## Searching crystals that contain germanium for a wanted minimum direct gap

I want to find which of 13 crystals that contain germanium has a minimum direct gap of 3.55 eV, within 0.10 eV. I calculate the minimum direct gap for one candidate at a time with PBE in CP2K. Geometries: relaxed earlier with LDA, then kept fixed for these calculations.

Candidates with their mean atomic mass, known in advance:

| candidate | mean atomic mass (u) |
|---|---|
| ZrTiGe2O6 (P4mm) | 38 |
| Hf2GeN4 (P2_1/m) | 69 |
| Si3GeO8 (C2) | 24 |
| SiGeO4 (I4_1md) | 27 |
| ZrHf2Ge3O9 (P4/mmm) | 54 |
| HfSiGe2O8 (Cmm2) | 40 |
| Ge5SnN8 (I-4) | 42 |
| Li8GeO6 (P6_3cm) | 15 |
| HfSiGeSnO8 (I-4m2) | 44 |
| GeO2 (rutile) | 35 |
| YNbSiGeS8 (I-4m2) | 45 |
| Ru4Si3Ge (R3) | 70 |
| Mg2GeSnO6 (R3) | 34 |

Among crystals that contain germanium, a higher mean atomic mass has mostly gone with a smaller minimum direct gap in earlier results, so I let that guide the choice.

I started with HfSiGeSnO8 and got 2.55 eV. Too low. I moved to Mg2GeSnO6, whose mean atomic mass is lower (34 u), and got 3.55 eV. Close enough to 3.55 eV. This is the one.